### Finding the pressure that gives CdSe (zinc blende) a target minimum direct gap

We determine the pressure at which CdSe (zinc blende) has a minimum direct gap of 1.47 eV. The tolerance is 0.02 eV. Calculations use HSE06 as implemented in PySCF 2.15.1. We used structures relaxed previously with PBEsol. Calculations are available only at 0, 2, 4, 6 and 8 GPa.

At 0 GPa, the first calculation yields 1.23 eV. The opening run, at an extreme setting, returns too low a value. This leaves settings on one side only. With 4 GPa, the result is 1.40 eV. A linear estimate places the target near 5.6 GPa. The closest available setting is 6 GPa. The run gives 1.47 eV. The search is complete after three runs, as this result lies within the tolerance.

The following table records each run in the sequence in which it was carried out.

| pressure (GPa) | minimum direct gap (eV) |
|---|---|
| 0 | 1.23 |
| 4 | 1.40 |
| 6 | 1.47 |